### Search over share of Al replaced by Ga for the target band gap of AlF3 (ReO3 type)

The aim here is to find the share of Al replaced by Ga at which AlF3 (ReO3 type) has a band gap of 5.01 eV, to within 0.20 eV. The runs were done with PBEsol in GPAW. Calculations are available only at the following settings: 0, 25, 50, 75 and 100 %.

At 25 %, the starting point, the result is 6.07 eV. The result lies above the target. To learn which way to move, a second run was made at 0 %, and it gives 7.43 eV.

A straight line through the last two runs reaches the target at about 44 %. The nearest available setting is 50 %, which gives 5.11 eV. This is within the tolerance of the target, so the search stops here after three runs.